Search over strain along [11-20] under uniaxial stress for a target minimum direct gap in WMoSe3S (P3m1)

We search for the strain along [11-20] under uniaxial stress at which the minimum direct gap of WMoSe3S (P3m1) reaches 1.05 eV within 0.01 eV, computing each run with PBE+D3(BJ) in GPAW 26.7.0. The setup permits runs at -1, 0, +1 and +2 %. No intermediate or further settings enter the calculation.

We begin with a run at 0 %. It gives 1.00 eV.

Too low. A single run gives no direction, so we add a run at +1 %, which yields 0.96 eV.

A straight line through the last two runs reaches the target at about -1.2 %. The nearest available setting is -1 %, and it gives 1.05 eV.

This lies within the tolerance, and the search ends after three runs.